The aim here is to find the strain along [1-100] under uniaxial stress at which NaS (P-62m) attains a minimum direct gap of 1.612 eV, to within 0.005 eV. The minimum direct gap is computed with PBE in VASP 6.6.1. Calculations are available only at the following settings: -3, -2, -1 and 0 %.

At 0 %, the initial run returns 1.677 eV. A value that is too high at the very end of the range leaves only one direction open. The search accordingly moves to -2 %, where the result is 1.611 eV. With the result now inside the tolerance, the search ends. It required two runs in all.